Among 15 crystals of space group C2 that contain oxygen, one with a bulk modulus of 156.3 GPa (tolerance 5.0 GPa) is sought. The bulk modulus is calculated candidate by candidate using SevenNet-l3i5 in SevenNet 0.13.0. Earlier calculations give the following formation energy for the candidates:

```json
[
  {"candidate": "SnSiO4", "formation energy (eV/atom)": -2.025},
  {"candidate": "Sc3InSi4O14", "formation energy (eV/atom)": -2.930},
  {"candidate": "Li4ZrTiO6", "formation energy (eV/atom)": -2.658},
  {"candidate": "SiC3O8", "formation energy (eV/atom)": -1.289},
  {"candidate": "Lu2TaNbO8", "formation energy (eV/atom)": -3.199},
  {"candidate": "Zr3Hf3O2", "formation energy (eV/atom)": -1.373},
  {"candidate": "NaLiTaNbO6", "formation energy (eV/atom)": -2.526},
  {"candidate": "MgSi2SnO7", "formation energy (eV/atom)": -2.463},
  {"candidate": "Sc4Se2SO3", "formation energy (eV/atom)": -2.398},
  {"candidate": "Sb2AsPO10", "formation energy (eV/atom)": -1.483},
  {"candidate": "LaYNb2O8", "formation energy (eV/atom)": -3.086},
  {"candidate": "YInSi2O7", "formation energy (eV/atom)": -2.729},
  {"candidate": "Si3SnO8", "formation energy (eV/atom)": -2.414},
  {"candidate": "Al3BiAs2O12", "formation energy (eV/atom)": -1.806},
  {"candidate": "La2TaNbO8", "formation energy (eV/atom)": -3.177}
]
```

Among crystals of space group C2 that contain oxygen, a higher formation energy has mostly gone with a lower bulk modulus in earlier results. The search uses this to pick the next candidate.

The first calculation, for NaLiTaNbO6, gives a bulk modulus of 65.2 GPa.

Since this lies below the target, the next candidate is Lu2TaNbO8, with a lower formation energy of −3.199 eV/atom. It gives 153.2 GPa.

This crystal is therefore the one that was looked for, and no further candidates need checking.